Calculations with LAMMPS, using MEAM, are employed to determine the biaxial strain in the (11-20) plane at which the maximum zone-centre phonon frequency without LO shift of AlN (wurtzite) equals 788.51 cm⁻¹ to within 1.00 cm⁻¹. Calculations are, however, available only at 0, +0.8, +1.6 and +2.4 %, so the answer must be drawn from these settings alone.

A first calculation at +0.8 % produces 796.85 cm⁻¹. The result lies above the target, but one run cannot indicate the direction to move. A second run at 0 % gives 802.77 cm⁻¹.

A straight line through the last two runs reaches the target at about +1.93 %. The nearest available setting is +1.6 %, which gives 788.58 cm⁻¹. This agrees with the target of 788.51 cm⁻¹ to within the tolerance, and the search ends after three runs.